**Search for the biaxial strain in the (001) plane that gives MnCoNi5Pt (Pmmm) a target density**

At which biaxial strain in the (001) plane does MnCoNi5Pt (Pmmm) have a density of 10.666 g/cm³? A deviation of up to 0.010 g/cm³ is accepted. The search uses PET-OMat-S calculations run in UPET. Only the settings -1.5, -1, -0.5 and 0 % are available for runs.

The first run is made at −0.5 %. It gives 10.730 g/cm³.

The last result was too high. It follows from physics that stretching a crystal usually lowers its density. The search accordingly proceeds to 0 %. The run gives 10.660 g/cm³.

The target of 10.666 g/cm³ is met within the tolerance. The search stops here.

Interpolating between the runs gives about −0.043 % for exactly 10.666 g/cm³.